For Bi5SbTe8Se (single layer) I look for the biaxial strain in its plane that brings the minimum direct gap to 1.08 eV, give or take 0.02 eV, using r2SCAN in VASP 6.6.1. The settings available to me are -2, -1, 0, +1 and +2 %, and no others.

Run 1, at 0 %, gives 1.28 eV. Too high, and the direction is unknown after one run. Second run at -1 %: 1.37 eV. Drawing a straight line through the last two results, I expect the target near +2.2 %. I run the closest setting, +2 %, and get 1.07 eV. Close enough to 1.08 eV. I stop the search after three runs.